Consider 14 crystals that contain iron. Using PBEsol in VASP 6.6.1, we calculate the density candidate by candidate until one reaches 11.478 g/cm³ within 0.200 g/cm³. Each candidate is listed below together with its mean atomic mass, which is known beforehand.

```
candidate           mean atomic mass (u)
FeCo2Pd (I4/mmm)                    70.0
Ti2FeSe2S2 (C2/m)                   53.4
MnFe5Co4 (P4/mmm)                   57.0
CrFe (P4/nmm)                       53.9
Fe3Ni (Fm-3m)                       56.6
Fe3Co5 (Amm2)                       57.8
LiFeSe2 (I4_1/amd)                  55.2
FeNiPdPt (Pmmm)                    104.0
SrFeAgO3 (P2/m)                     49.9
TaMnFe4 (P6_3mc)                    76.5
V7Fe6 (R-3m)                        53.2
Zr2Fe4SnC (P4/mmm)                  67.1
MnFeP2O6 (R3m)                      26.9
Fe2Co3Pt (Cmmm)                     80.6
```

Among crystals that contain iron, earlier results show that a higher mean atomic mass mostly goes with a higher density. This trend helps us decide which candidate to try next.

1. The first candidate is TaMnFe4, and its density comes out as 10.728 g/cm³.
2. We are below the target and therefore move to a higher mean atomic mass. For Fe2Co3Pt, at 80.6 u, we find 11.468 g/cm³.

The result meets the condition, so this is the crystal sought, found after two runs.